We search among 12 crystals of three elements for a crystal with a maximum zone-centre phonon frequency without LO shift of 641 cm⁻¹, within 20 cm⁻¹. We calculate the maximum zone-centre phonon frequency without LO shift for one candidate at a time with PET-OMAD-S in UPET.

The following table collects the volume per atom of each candidate as obtained in earlier calculations.

```
candidate          volume per atom (Å³)
WMoN2 (Pnnm)                      9.873
Ta2CdMo (Heusler)                17.324
Zr3CN2 (P-3m1)                   12.106
Li3GaIn (R3m)                    16.581
ScGaPd2 (Heusler)                15.572
Ca2GaGe (Amm2)                   24.667
ZrHf2C3 (I4/mmm)                 12.410
AlGaO3 (R32)                      9.142
Li2TlCd (F-43m)                  19.122
Ga6AsP5 (Cm)                     20.511
Al2NiCu (R3m)                    13.032
ZnHgS2 (P6_3mc)                  22.087
```

The choice of candidates follows a trend seen in earlier results for crystals of three elements. In these, a larger volume per atom usually comes with a lower maximum zone-centre phonon frequency without LO shift.

Our first calculation, for AlGaO3, gives 693 cm⁻¹. This is too high, so we turn to a crystal with a larger volume per atom: Zr3CN2, with a volume per atom of 12.106 Å³, gives 596 cm⁻¹. A linear estimate from the last two results places the target near a volume per atom of 10.731 Å³. The nearest remaining candidate, WMoN2 with 9.873 Å³, yields 635 cm⁻¹. This crystal fulfils the criterion, which concludes the search.